At which biaxial strain in the (0001) plane does the minimum direct gap of GeBi2Sb2Te7 (P3m1) reach 0.23 eV, within 0.01 eV? We answer this with rev-vdW-DF2 calculations in Quantum ESPRESSO. Keep in mind that runs exist for -1, 0, +1 and +2 % only.

Our first run is at 0 %. The result is 0.27 eV. The result is too high, but a single run cannot tell us which way to move. A second run at −1 % gives 0.31 eV.

A linear estimate based on the last two runs points to about +1.0 %. We take the nearest available setting, +1 %, which gives 0.22 eV. We are within the tolerance now, so the search stops here after three runs.